### Adjusting biaxial strain in the (0001) plane to reach a target mean nearest-neighbour distance in KBrO3 (R3m)

We want the biaxial strain in the (0001) plane at which KBrO3 (R3m) has a mean nearest-neighbour distance of 1.9373 Å, to within 0.0005 Å. The runs below use CHGNet 0.3.0 in the chgnet package. Keep in mind that the calculations are available at -3, -2, -1 and 0 % and at no other settings.

The first run, at 0 %, gives 1.9393 Å. At this point the result is too high. It is known that stretching a crystal usually moves its atoms apart. Following that, the next run uses −2 %, and the value there is 1.9337 Å. A linear estimate from the last two runs puts the target near −0.7 %. We run at −1 %, the closest available setting, and get 1.9373 Å. This falls inside the tolerance, so no further runs are needed. In total the search took three runs.

Below is the complete list of runs, kept in the order in which they were done.

```
strain (%)  mean nearest-neighbour distance (Å)
0                                        1.9393
−2                                       1.9337
−1                                       1.9373
```